Which of the films that contain iodine has the wanted electron affinity

The search covers 11 films that contain iodine and seeks an electron affinity of 3.836 eV, within 0.100 eV. Each step is one PBE calculation in CP2K 2026.2. Table: band gap for each candidate, from earlier calculations.

```
candidate        crystal structure                    film  band gap (eV)
Zn2As3I(001)                  C2/c                   3.9 Å            1.1
LaI3(10-10)                 P6_3/m                   7.9 Å            2.5
CsI(110)                 rock salt                  16.7 Å            3.2
Y3C2I(11-20)                 P-3m1                   7.5 Å            0.5
Sr2ICl3(010)                     –  13 Å, I at the surface            3.7
MnCdPI(11-20)                 P3m1                   3.9 Å            0.6
Cs2PtI2Br4(110)                  –   8 Å, I at the surface            0.9
Li2HIO(001)                   Pnma                   9.9 Å            3.8
Cs2SnI6(111)                 Fm-3m                  20.9 Å            0.3
SrI2(100)                     Pnma                   6.3 Å            4.0
NaCaLaI6(11-20)               P312                   7.9 Å            2.9
```

The choice uses a trend from earlier results for films that contain iodine: where the band gap is larger, the electron affinity is mostly smaller. For Cs2PtI2Br4(110), the first candidate, the electron affinity is 4.695 eV. To lower the result, the next crystal has a larger band gap: Zn2As3I(001), 1.1 eV, giving 3.888 eV. This crystal meets the target 3.836 eV, and the search ends.